The biaxial strain in the (0001) plane is sought at which Ru (hcp) has a Fermi velocity of 6.37 ×10⁵ m/s, to within 0.02 ×10⁵ m/s. The Fermi velocity is calculated with LDA using Elk. All structures were relaxed with PBEsol before these calculations. Calculations are available only at the following settings: -1, 0, +1 and +2 %.

The search starts at -1 %, with a result of 6.72 ×10⁵ m/s. The first run used the extreme setting at one end of the available range, and its value was already too high. Only settings on one side of it could therefore bring the value down, and the next run used +1 %, which gave 6.51 ×10⁵ m/s.

From a straight line through the two latest runs, the target lies at about +2.3 %. The nearest setting available is +2 %. It gives 6.37 ×10⁵ m/s. This meets the target within the tolerance. In total, three runs were needed.